Which of 10 crystals with the wurtzite structure has a band gap of 0.434 eV, within 0.100 eV? We calculate the band gap one candidate at a time with revPBE in GPAW 26.7.0.

Earlier calculations provide the following values of mean nearest-neighbour distance for the candidates.

\begin{tabular}{lr}
\hline
candidate & mean nearest-neighbour distance (Å) \\
\hline
InSb & 2.8878 \\
HfS & 2.4949 \\
MgTe & 2.8402 \\
InBi & 2.9815 \\
SnC & 2.2067 \\
CdTe & 2.8873 \\
SiC & 1.9040 \\
AlSb & 2.7074 \\
InAs & 2.6917 \\
BeO & 1.6750 \\
\hline
\end{tabular}

We use a trend from earlier results for crystals with the wurtzite structure: where the mean nearest-neighbour distance is larger, the band gap is mostly smaller.

First candidate: MgTe, with 2.422 eV.

Above target. InBi has a larger mean nearest-neighbour distance, 2.9815 Å, and gives 0.000 eV.

A straight line through the last two results puts the target at a mean nearest-neighbour distance of about 2.9562 Å. Of the remaining crystals, InSb comes nearest (2.8878 Å). It gives 0.000 eV.

This is too low, so we pick a crystal with a smaller mean nearest-neighbour distance: CdTe, at 2.8873 Å. It gives 0.654 eV.

No crystal was found. The wanted mean nearest-neighbour distance should fall between 2.8873 Å and 2.8878 Å, going by the results and the rule behind the search. None of the remaining candidates falls there. CdTe came closest, with 0.654 eV. The target was 0.434 eV.